Choice of the biaxial strain in the (0001) plane for a given in-plane stress of MoSiC2 (P3m1)

Calculations with PBE in VASP 6.6.1 are used to find at which biaxial strain in the (0001) plane the in-plane stress of MoSiC2 (P3m1) comes to 2.785 GPa, within 0.600 GPa. Only the settings -1.5, -0.75, +0.75 and +1.5 % can be used.

The search begins at −0.75 %, which gives −2.980 GPa. The value so far is too low. Since more stretching needs more tensile stress, the next setting is +1.5 %. It gives 5.470 GPa. A linear estimate from the last two runs puts the target near +0.79 %. We run at +0.75 %, the closest setting, and get 2.806 GPa. The result meets the target of 2.785 GPa within the tolerance. The search ends after three runs.